**Picking one of the crystals that contain copper by its minimum optical phonon frequency**

We search 15 crystals that contain copper for a minimum optical phonon frequency of 86.06 cm⁻¹, allowing 3.00 cm⁻¹ either way. One candidate at a time, the minimum optical phonon frequency is calculated with PET-OMat-S in UPET 0.3.1. The table below gives the bulk modulus for each candidate, taken from earlier calculations.

\begin{tabular}{lr}
\hline
candidate & bulk modulus (GPa) \\
\hline
Al4CoCu2Ir (P4mm) & 152 \\
CrCuAsI (R3m) & 51 \\
Co3Cu3Pt2 (P4mm) & 172 \\
VZnCu2S4 (I-4) & 77 \\
Al8Ni5Cu2Rh (Cmmm) & 151 \\
NiCuIrRu (Pmm2) & 230 \\
TaAlCoCu (P4mm) & 166 \\
Mn3CuAg2 (P3m1) & 84 \\
CoCuPt2 (R3m) & 199 \\
Sc2V2CoCu (P4/mmm) & 105 \\
Al2CuPt (P4mm) & 126 \\
Co4Ni3Cu (P-4m2) & 180 \\
Ni2CuRu (P-6m2) & 194 \\
Cr2Cu2AsP (P4mm) & 111 \\
GaCu2Ag3Pd2 (Pmmm) & 119 \\
\hline
\end{tabular}

Among crystals that contain copper, a higher bulk modulus usually goes with a higher minimum optical phonon frequency, according to earlier results. This helps us decide which candidate to try next.

Our first calculation is for CrCuAsI, with a result of 44.11 cm⁻¹.

Too low. The next candidate should have a higher bulk modulus, so we pick GaCu2Ag3Pd2, with 119 GPa, and get 71.49 cm⁻¹.

A linear estimate from the last two results suggests a bulk modulus of roughly 155 GPa. Al4CoCu2Ir, with 152 GPa, is the nearest candidate left, and its result is 83.76 cm⁻¹.

With that, this crystal meets the target of 86.06 cm⁻¹, and no further candidates need checking.